The question here concerns MgAlInO4 (R3m): for what pressure is its density equal to 4.941 g/cm³, within 0.006 g/cm³? I address it with r2SCAN, as implemented in the unnamed plane-wave code. Calculations are available only at the following settings: 0, 1.5, 3 and 4.5 GPa.

I started the search at 0 GPa, where the value comes out as 4.902 g/cm³. The value so far is too low. Since pressure raises the density, I move to 1.5 GPa, which gives 4.944 g/cm³. This lies within the tolerance of the target, so I end the search here, after two runs. By interpolation, the setting that gives exactly 4.941 g/cm³ lies near 1.39 GPa.